For AlInP2 (P-4m2), we look for the strain along [001] under uniaxial stress that gives a volume per atom of 22.506 Å³ within 0.010 Å³. Each run is a calculation with PBEsol in Quantum ESPRESSO 7.5. Runs are available at -3, -2, -1 and 0 % and at no other settings.

At 0 %, the calculation yields 22.708 Å³. It is known that stretching a crystal usually gives it more volume. With the present value too high, the search therefore continues with -2 %, and the result is 22.571 Å³.

A straight line through the last two runs reaches the target at about -2.9 %. The nearest available setting is -3 %, which gives 22.503 Å³. The result falls within the tolerance, and the search stops after three runs.